One at a time, 12 crystals that contain mercury are calculated with Stillinger-Weber in LAMMPS 22 Jul 2025 until one has a bulk modulus of 46.90 GPa, within 1.00 GPa.

The volume per atom of the candidates, taken from earlier calculations, is listed below.

| candidate | structure | volume per atom (Å³) |
|---|---|---|
| ZnHg4Te5 | Imm2 | 32.553 |
| Hg5SeS4 | R3m | 25.689 |
| ZnCdHg2Te4 | Pmm2 | 32.345 |
| Zn3Hg3Se2S4 | P3m1 | 23.392 |
| Cd2Hg6Te6SeS | R3m | 31.820 |
| ZnHg2Te3 | P3m1 | 31.768 |
| CdHg3Te4 | P-43m | 33.769 |
| ZnHg8Te6S3 | P31m | 29.931 |
| Zn2HgTe3 | P6_3mc | 30.041 |
| ZnCdHg2S4 | P3m1 | 23.579 |
| Hg8Se3S5 | P3m1 | 26.195 |
| Zn5HgTe6 | P3m1 | 29.211 |

The choice is guided by earlier results for crystals that contain mercury: where the volume per atom is larger, values of bulk modulus are mostly lower.

For Hg8Se3S5, the first candidate, the bulk modulus is 61.62 GPa.

This is more than the target, which points toward a larger volume per atom. Zn2HgTe3, with 30.041 Å³, gives 49.15 GPa.

This is above the target. A candidate with a larger volume per atom should help, and ZnHg2Te3 has one, at 31.768 Å³. Its result is 46.37 GPa.

This is the crystal that was looked for, and the search ends.